The question is which of 13 crystals of three elements has a volume per atom within 0.300 Å³ of 12.757 Å³. Calculations with PET-OMat-S in UPET 0.3.1 are made for one candidate after another. The mean atomic mass of each candidate is already known and listed below.

```
candidate  structure  mean atomic mass (u)
Pd4Pt2Si3       Amm2                100.01
HfMoSi          Ima2                100.84
NbVO4           Cmmm                 34.64
Zn4Ni5Sn      P4/mmm                 67.37
ScGaP          P-62m                 48.55
LiNiP           Pnma                 32.20
In2Ni3Sb2         Cm                 92.75
Mn4Sb3As       P-6m2                 82.49
Al2CuO4         Imma                 25.93
ZnNiSb2        P-3m1                 91.90
Mg2GeSe3       P-3m1                 59.69
TiMoSi2        P-6m2                 50.00
VCrO4           Cmcm                 27.82
```

Earlier results for crystals of three elements show that those with a higher mean atomic mass mostly have a larger volume per atom. This guides the choice of candidates.

1. The first candidate is HfMoSi. Its volume per atom comes out as 16.477 Å³.
2. The result is above the target. The next candidate, Zn4Ni5Sn, has a lower mean atomic mass of 67.37 u and gives 12.816 Å³.

The result meets the target of 12.757 Å³ within the tolerance. This crystal is the one sought, and the search ends after two runs.